We have 11 crystals that contain arsenic, and we want the one whose effective hole mass comes to 1.36 mₑ, give or take 0.03 mₑ. Each candidate gets its own PBEsol calculation in GPAW. The geometry of each crystal comes from an earlier relaxation with PBE.

We start from what earlier calculations tell us about the minimum direct gap of each candidate:

```json
[
  {"candidate": "Al3SbAsP (P3m1)", "minimum direct gap (eV)": 0.519},
  {"candidate": "Ba2NaLiAs2 (P-62m)", "minimum direct gap (eV)": 0.629},
  {"candidate": "Ga7InAs3P5 (Cm)", "minimum direct gap (eV)": 0.747},
  {"candidate": "Al2BAs2P (Imm2)", "minimum direct gap (eV)": 0.608},
  {"candidate": "CeAg2As2 (P-3m1)", "minimum direct gap (eV)": 0.485},
  {"candidate": "Al3As2P (P3m1)", "minimum direct gap (eV)": 1.887},
  {"candidate": "AlGa5As6 (C222)", "minimum direct gap (eV)": 0.401},
  {"candidate": "Al7InAs3P5 (Cm)", "minimum direct gap (eV)": 1.509},
  {"candidate": "Al3Ga2Sb2As3 (Cm)", "minimum direct gap (eV)": 0.412},
  {"candidate": "Ga4AsP3 (Cm)", "minimum direct gap (eV)": 1.132},
  {"candidate": "BaCaYAsO6 (F-43m)", "minimum direct gap (eV)": 3.349}
]
```

To choose the next candidate, we lean on earlier results for crystals that contain arsenic, which show that those with a larger minimum direct gap mostly have a larger effective hole mass.

Our first choice is Al3SbAsP, and we get 0.24 mₑ. As the result falls short of the target, BaCaYAsO6, with a larger minimum direct gap of 3.349 eV, is calculated next and gives 1.34 mₑ. That matches the target of 1.36 mₑ, and we can stop after two runs.